Which of 11 crystals of three elements comes to an effective electron mass of 0.09 mₑ, within 0.01 mₑ? Calculations with LDA in VASP 6.6.1, made one candidate at a time, answer this. Earlier calculations provide the following values of the minimum direct gap for the candidates.

```
candidate  structure  minimum direct gap (eV)
Mg4GeBr4       P-43m                     0.61
NaTlS2          R-3m                     0.85
Li2CN2        I4/mmm                     3.43
Li2ZrN2        P-3m1                     2.34
NaBrF         I4/mmm                     0.89
Li2SiO3       Cmc2_1                     5.68
MgPbSe2         P3m1                     1.35
Al3BP4           R3m                     1.19
Hf5GeN8          I-4                     1.62
GeSnC6         P-42m                     0.88
NaTlF4          R-3m                     3.10
```

Earlier results show a tendency among crystals of three elements: a larger minimum direct gap mostly goes with a larger effective electron mass. This served as a guide for the choice.

A first calculation for Li2CN2 gave 0.70 mₑ.

To bring the value down, I chose Li2ZrN2, whose minimum direct gap is smaller at 2.34 eV. Its result was 0.69 mₑ.

This is too high, so I turned to a crystal with a smaller minimum direct gap: MgPbSe2, whose minimum direct gap is 1.35 eV. It gave 0.38 mₑ.

As the result was above the target, the next candidate needed a smaller minimum direct gap. NaBrF, with 0.89 eV, gave 0.58 mₑ.

Against expectation, NaBrF moved the value away from the target, and the minimum direct gap is therefore not the whole story. To bring the value down, I chose Mg4GeBr4, whose minimum direct gap is smaller at 0.61 eV. Its result was 0.10 mₑ.

With this result inside the tolerance, this crystal is the one sought, found after five runs.